The effective electron mass as a criterion for choosing among crystals that contain magnesium

Which of 10 crystals that contain magnesium has an effective electron mass of 0.13 mₑ, within 0.01 mₑ? The effective electron mass is calculated for one candidate at a time with r2SCAN+D3(BJ)-ATM in the unnamed code.

Previous calculations supply the minimum direct gap for all candidates. They are listed below.

```
candidate           minimum direct gap (eV)
Mg3CdSiSnO8 (R3m)                      2.66
CaMg2ZnCd2Se6 (Cm)                     2.08
MgHfSi2O7 (C2)                         5.55
MgZnSe2 (Pmc2_1)                       2.56
Mg2Zn2CdTe5 (Imm2)                     1.99
MgCdSn2P4 (I-4)                        1.38
MgCdCl4 (C2/m)                         4.85
SrMgO2 (P4/mmm)                        2.74
MgAg2GeSe4 (I-4)                       1.02
MgZn2Cd3O6 (P31m)                      0.77
```

For crystals that contain magnesium, previous results link the two properties. A larger minimum direct gap usually comes with a larger effective electron mass. This guides the choice.

For Mg3CdSiSnO8, the first candidate, the calculation yields 0.33 mₑ. The value lies above the target. A smaller minimum direct gap is called for, and MgAg2GeSe4, at 1.02 eV, gives 0.14 mₑ. This value is close enough to the target of 0.13 mₑ. The search among the crystals ends here.